**The biaxial strain in the plane normal to [111] at which GaP (zinc blende) reaches the target pressure**

At which biaxial strain in the plane normal to [111] does the pressure of GaP (zinc blende) reach -1.04 GPa, within 0.10 GPa? Calculations with r2SCAN in the unnamed plane-wave code are used to find out. No setting other than +0.42, +0.83, +1.25, +1.67, +2.08 and +2.5 % is available for a run.

Starting at +1.25 %, the calculation returns -1.65 GPa. The value so far is too low. Since stretching a crystal lowers the pressure in it, the next setting is +0.83 %. It gives -1.11 GPa. The search ends here, after two runs. The result is within the tolerance.